This section looks for one among 8 films with (001) faces that contain aluminium with a surface energy of 1.085 J/m², within 0.009 J/m². Candidates are calculated one at a time with EAM in LAMMPS. The following table collects known values. It lists the mean nearest-neighbour distance of each candidate, as found in earlier calculations.

| candidate | crystal structure | film | mean nearest-neighbour distance (Å) |
|---|---|---|---|
| Ti3Al2Cu(001) | P2/m | 6.8 Å | 2.7578 |
| Al2Cu(001) | Immm | 8.3 Å | 2.6075 |
| Al4Ni3(001) | C2/m | 9.0 Å | 2.3914 |
| AlCu(001) | Pmmn | 20.7 Å | 2.5120 |
| AlAg(001) | I4_1/amd | 12.5 Å | 2.8193 |
| TiAl2(001) | I4_1/amd | 6.0 Å | 2.7912 |
| Al4Ni(001) | I4/m | 9.7 Å | 2.6030 |
| Al5Ag(001) | P2/m | 6.9 Å | 2.8137 |

Among films with (001) faces that contain aluminium, the mean nearest-neighbour distance and the surface energy mostly move in opposite directions. So a larger mean nearest-neighbour distance points to a lower surface energy. This guides the next choice.

1. The first candidate is Al5Ag(001). Its surface energy comes out as 0.976 J/m².
2. The value is too low. So the search moves to a smaller mean nearest-neighbour distance. The next candidate is TiAl2(001) (2.7912 Å), which gives 1.084 J/m².

This crystal is the one sought. The search took two runs.